We ask at which strain along [100] under uniaxial stress the mean nearest-neighbour distance of Ga4Sb2AsP (Pm) reaches 2.466 Å, within 0.001 Å, and answer with PBEsol calculations in GPAW. Runs are available at -2.4, -1.2, 0, +1.2 and +2.4 % and at no other setting.

The search begins at +1.2 %, which gives 2.470 Å.

The value so far is too high. Since stretching a crystal usually moves its atoms apart, the search moves to 0 %, which gives 2.466 Å. With this the search reaches 2.466 Å within the tolerance and stops.